Question: which of 14 crystals that contain rhodium reaches a density of states near the Fermi level of 0.76 states/eV per atom, within 0.03 states/eV per atom? I compute candidates one by one using LAK in VASP. The crystal structures were relaxed beforehand with r2SCAN.

For guidance, here is the mean atomic mass of each candidate, known beforehand.

```
candidate        mean atomic mass (u)
RhIr (Pmmm)                    147.56
RhRu (C2)                      101.99
PdRh5 (P-3m1)                  103.49
MnRhAs (P-62m)                  77.59
CoRhAs (P-62m)                  78.92
RhRu9 (P-6m2)                  101.25
Cu2Rh (P-3m1)                   76.67
Al3Rh (R-3m)                    45.96
NiPt2Rh (P3m1)                 137.94
PtRhMo2 (Pmm2)                 122.47
CuRhAs (P-62m)                  80.46
Al6CuRh (P-6m2)                 41.04
CaRhO3 (Cmcm)                   38.20
RhIrO4 (Cmmm)                   59.85
```

For crystals that contain rhodium, earlier results show mean atomic mass and density of states near the Fermi level mostly rising together: a higher mean atomic mass usually means a higher density of states near the Fermi level. I pick candidates accordingly.

1. The search begins with CuRhAs, with a density of states near the Fermi level of 0.38 states/eV per atom.
2. That is too low, so I turn to a crystal with a higher mean atomic mass: PtRhMo2, at 122.47 u. It gives 0.53 states/eV per atom.
3. Since the value falls short, I move to a higher mean atomic mass and choose RhIr (147.56 u). The result is 1.07 states/eV per atom.
4. The linear estimate from the last two runs is a mean atomic mass near 133.16 u. The closest remaining candidate is NiPt2Rh, at 137.94 u. It gives 0.75 states/eV per atom.

It matches the target of 0.76 states/eV per atom, and I stop after four runs.